At what shear strain between [11-20] and [0001] does the mean nearest-neighbour distance of Mn2TeS (P-6m2) reach 2.6056 Å, within 0.0030 Å? We answer this with PBE calculations in CP2K. Pick from 0, +1.2, +2.4 and +3.6 %. Those are the only settings we can run.

First run: at 0 %, we get 2.6695 Å. Since the first setting was at the end of the list and gave a value that is too high, the remaining settings all lie on one side. We take +2.4 %. The result is 2.6293 Å. Using a straight line through the last two runs, we expect the target near +3.8 %. The closest setting is +3.6 %, and it gives 2.6043 Å. That falls within the tolerance. We are done after three runs.